## Volume per atom of Nb2W2TeSe7 (Cm) as a function of biaxial strain in the (100) plane

For Nb2W2TeSe7 (Cm), I searched for the biaxial strain in the (100) plane that gives a volume per atom of 21.341 Å³, within 0.100 Å³. The runs used LDA in SIESTA. I can only run it at -3, -1.5, 0, +1.5 and +3 %.

Starting at 0 %, I got 20.875 Å³.

Right now the value is too low. Since stretching a crystal usually gives it more volume, I moved to +1.5 %. The value there is 21.397 Å³.

That is close enough to the target of 21.341 Å³, and I stopped there.